Screening of crystals of space group I-4m2 by mean nearest-neighbour distance

This search looked among 11 crystals of space group I-4m2 for one with a mean nearest-neighbour distance of 2.78 Å, within 0.04 Å, calculating one candidate after another with PET-OMat-S in UPET.

The table below lists the known mean atomic mass of each candidate.

```
candidate    mean atomic mass (u)
TiNbCoSi2                    51.2
ZrHfSiGeO8                   41.5
AlSb                         74.4
CoNiCuMo                     69.3
BaMgTa2N4                    72.4
CoCuRhMo                     80.3
InSb                        118.3
SrNiAgAs2                    80.8
YAl2Ga4SbN8                  41.0
GaSb                         95.7
GaIn2Sb3                    110.8
```

The choice was guided by earlier results for crystals of space group I-4m2, in which a higher mean atomic mass mostly went with a larger mean nearest-neighbour distance.

First, BaMgTa2N4 was calculated: 2.16 Å. Too low, so the search moved to a higher mean atomic mass, choosing GaIn2Sb3 at 110.8 u. It gave 2.79 Å. Its result matched 2.78 Å within the tolerance, which made it the crystal looked for.